Setting the density of PbTiO3 (Amm2) by variation of biaxial strain in the (001) plane

Target for this series: a density of 7.80 g/cm³ for PbTiO3 (Amm2), within 0.01 g/cm³, by adjusting the biaxial strain in the (001) plane. Calculations are done with PBE in VASP 6.6.1. The accessible settings are limited to -0.75, 0, +0.75 and +1.5 %, and the answer is therefore confined to these values.

The series began at 0 %, with a result of 7.72 g/cm³.
It is known that stretching a crystal usually lowers its density. As the present value is too low, the search moved to -0.75 %, which gave 7.79 g/cm³.
The result agrees with the target of 7.80 g/cm³ within the tolerance, so no further runs are needed. The search took two runs.